At which pressure does the minimum direct gap of ZnS (zinc blende) reach 3.818 eV, within 0.030 eV? Calculations with HSE06@PBE in GPAW answer this. Before the calculations, each structure was relaxed with PBEsol. Sampling is restricted to 0, 2.5, 5, 7.5 and 10 GPa, with nothing in between.

The search begins at 5 GPa, with a result of 3.713 eV. With the value below target and no direction yet known, a run at 0 GPa follows and yields 3.424 eV. By a linear estimate, the target lies at about 6.8 GPa. Running at the nearest setting, 7.5 GPa, yields 3.838 eV. This falls within the tolerance, so the search for 3.818 eV ends with three runs.